### Selecting one of the crystals of space group P-43m by its Young's modulus

Out of 10 crystals of space group P-43m we seek one whose Young's modulus is 108.24 GPa to within 7.00 GPa, computing the Young's modulus for one candidate at a time with PET-OMAD-S in UPET 0.3.1.

The table below summarises the mean nearest-neighbour distance for each candidate, taken from earlier calculations.

```
candidate    mean nearest-neighbour distance (Å)
Cd3HgS4                                    2.526
Mg3ZnTe4                                   2.702
TaCu3S4                                    2.316
Ga3BAs4                                    2.255
TaCu3Te4                                   2.592
SiSn3C4                                    2.017
Li4Mg4Bi3As                                2.789
LuY3Ni4Sb4                                 2.699
TaCu3Se4                                   2.431
Si3C5                                      1.733
```

The choice of candidates is guided by a trend seen in earlier results for crystals of space group P-43m: where the mean nearest-neighbour distance is larger, the Young's modulus is mostly lower.

Candidate 1 is TaCu3Se4, giving 53.63 GPa.

The result lies below the target, which points to a smaller mean nearest-neighbour distance. The next candidate is Ga3BAs4, with 2.255 Å, and it gives 106.83 GPa.

This crystal is the one that was looked for, so the search ends here.